This search concerns AlAs (zinc blende): which biaxial strain in the (110) plane brings its mean nearest-neighbour distance to 2.4365 Å, within 0.0030 Å? Each run is a calculation with r2SCAN in GPAW. The available settings are limited to -4.5, -3, -1.5 and 0 %, and no runs can be made at other values.

At -3 %, the first calculation yields 2.4138 Å. It is known that stretching a crystal usually moves its atoms apart. With the current value too low, this points to -1.5 % as the next setting, which gives 2.4362 Å. This agrees with the target of 2.4365 Å within the tolerance. The search stops.